Target formation energy in crystals of space group Amm2

The target is a formation energy of −3.136 eV/atom, within 0.100 eV/atom. The candidates are 12 crystals of space group Amm2. They are calculated one after the other with PBEsol in VASP 6.6.1.

Below are the candidates with their mean nearest-neighbour distance, taken from earlier calculations.

```
candidate,mean nearest-neighbour distance (Å)
Mg3CdF8,2.003
InAuSb,2.847
Ni2Pd4Sn3,2.597
GaInB2N4,1.724
RbKAu2O4,2.183
W3MoO12,1.826
Zn3Ag5,2.765
Nb2CrWN4,2.144
Hf3SiO8,1.906
NiCu2Ag3Sb2,2.695
Li4TaAlO6,1.871
NiCu2Ag3Sn2,2.697
```

Earlier work on crystals of space group Amm2 links mean nearest-neighbour distance to formation energy. A larger mean nearest-neighbour distance mostly comes with a higher formation energy. The choice of candidates follows this. First comes Hf3SiO8. The calculated formation energy is −3.241 eV/atom. This is too low. The next candidate should have a larger mean nearest-neighbour distance. Mg3CdF8, at 2.003 Å, gives −3.185 eV/atom. The result matches the target within the tolerance. The search ends with this crystal after two runs.